The aim here is to find the thickness of a film with (110) faces at which GaP (zinc blende) has a mean nearest-neighbour distance of 2.338 Å, within 0.002 Å, using r2SCAN+rVV10 calculations in the unnamed plane-wave code. The permitted settings are fixed at 3.9, 7.8, 11.7 and 15.6 Å, and no other values can be requested.

The search begins with a run at 3.9 Å. The result is 2.277 Å. With the first run at the limit of the range giving too low a value, the remaining settings all lie on one side of it. Of these, 7.8 Å is taken next. The result is 2.328 Å. The change was in the right direction but too small, so we go further, to 11.7 Å, which yields 2.333 Å. Still short of the target, although the direction was correct. A run further on, at 15.6 Å, returns 2.338 Å. This lies within the tolerance, so the search ends.